So, for WMo3Se5S3 (P3m1), we're looking for the biaxial strain in the (0001) plane where the minimum direct gap comes out at 1.889 eV, within 0.010 eV. Each run is an HSE06@PBE calculation in GPAW. Before any of these calculations, the crystal structures had been relaxed with PBE+D3(BJ), which is another method. The runs available to us cover 0, +0.8, +1.6 and +2.4 %, and nothing in between.

At 0 %, the first calculation comes out at 2.077 eV.
Look at where we started: an end of the range, and the value was already too high. Only one direction is left, so we go to +1.6 %, which gives 1.887 eV.
Close enough to 1.889 eV, and the search ends after two runs.
If we interpolate between the runs, we'd hit exactly 1.889 eV at roughly +1.583 %.